We sought the biaxial strain in the (100) plane at which the mean nearest-neighbour distance of MgZnO2 (P-4m2) reaches 1.974 Å, within 0.001 Å, using PBEsol calculations in Quantum ESPRESSO 7.5. Within this study, runs can be made at -1.6, -0.8, 0, +0.8 and +1.6 % and at no other setting.

The first run, at -1.6 %, gives 1.958 Å. At this stage the result was too low. It is known that stretching a crystal usually moves its atoms apart, so 0 % was chosen next, giving 1.970 Å. The linear estimate from the last two runs is about +0.53 %. Choosing the nearest setting, +0.8 %, gives 1.974 Å. Since this result is within the tolerance, no further runs were needed. In total, the search took three runs.